### Selecting from crystals that contain carbon by bulk modulus

One candidate at a time, calculations with PET-OMat-S in UPET determine the bulk modulus until one of 14 crystals that contain carbon gives 77 GPa within 9 GPa.

Earlier calculations give the formation energy of each candidate, as the following table lists.

| candidate | formation energy (eV/atom) |
|---|---|
| LuFe2B2C (I4/mmm) | -0.4087 |
| Cu4SeC4S3N4 (R3m) | 0.1168 |
| TaMoCN (Pmm2) | -0.6899 |
| TiNbCN (I4_1md) | -1.0696 |
| ZrHfCN (P3m1) | -1.2714 |
| Mn4C (Pm-3m) | -0.0512 |
| Cd2Co3Ni3C2 (P-4m2) | 0.0538 |
| In5C3N (P6_3mc) | 0.7783 |
| Ti3W3C5 (Cm) | -0.5201 |
| Ta2NbV2C5 (Immm) | -0.5061 |
| ZrHf2CN2 (P3m1) | -1.5767 |
| Si4Ge4SnC (R3m) | 0.3028 |
| NbSi3Ge3C (R3m) | 0.3271 |
| Hf4CN2 (I4/mmm) | -1.3661 |

Earlier results for crystals that contain carbon show that those with a higher formation energy mostly have a lower bulk modulus. This guides the choice of candidates.

The first result, for ZrHf2CN2, is 231 GPa. The value is too high, so LuFe2B2C, with a higher formation energy of -0.4087 eV/atom, comes next and gives 176 GPa. Too high. A candidate with a higher formation energy follows, namely Si4Ge4SnC at 0.3028 eV/atom, and yields 71 GPa. With this match, the search concludes after three runs.